## Pressure and the volume per atom of SiC (R3m)

In this example, runs with PBEsol in the unnamed code are made at different settings of pressure until the volume per atom of SiC (R3m) lies within 0.03 Å³ of 10.15 Å³. For this question, the available settings are 0, 3, 6 and 9 GPa only.

At 0 GPa, the starting point, the result is 10.49 Å³.

The current value is too high, and pressure lowers the volume per atom. Accordingly, 6 GPa is chosen next. It gives 10.13 Å³.

Since this value is within the tolerance, no further run is needed. In total, the search took two runs.

Interpolation between the calculated points puts exactly 10.15 Å³ near 5.67 GPa.